Which of these 9 crystals that contain nitrogen has an electronic permittivity of 6.293, within 0.100? We find out by calculating electronic permittivity for one candidate after another with r2SCAN+D3(BJ) in the unnamed plane-wave code. The structures themselves were relaxed beforehand with PBEsol. For each candidate, the band gap is already known from earlier calculations, as shown in the table.

\begin{tabular}{lrr}
\hline
candidate & structure & band gap (eV) \\
\hline
Si3N4 & I-43d & 4.72 \\
Zr2HfSi3N8 & Pm & 2.39 \\
Si5GeN8 & I-4 & 4.23 \\
Hf3N4 & Fd-3m & 1.27 \\
Si3N4 & Fd-3m & 4.01 \\
Sc3InN4 & R-3m & 1.04 \\
SiGe5N8 & I-4 & 2.74 \\
Ge2SiN4 & I-42d & 3.11 \\
Ge3N4 & P6\_3/m & 2.60 \\
\hline
\end{tabular}

Here's a helpful pattern: among crystals that contain nitrogen, the band gap and the electronic permittivity tend to move in opposite directions. A larger band gap mostly means a lower electronic permittivity.

The first candidate is Sc3InN4, which gives 8.653. The value being too high, the search turns to Ge2SiN4, which has a larger band gap (3.11 eV). Its calculated value is 4.992. A linear estimate from the last two runs points to a band gap of around 2.37 eV. So next is Zr2HfSi3N8, at 2.39 eV, and the result is 5.728. Too low. Next is Hf3N4, whose band gap is smaller at 1.27 eV, and it gives 8.026. If you put the results so far next to the rule that guided the search, the window for band gap is 1.27 eV to 2.39 eV. That's where the crystal we're after should be. The trouble is that none of the remaining candidates lands there. Our nearest result is for Zr2HfSi3N8: 5.728.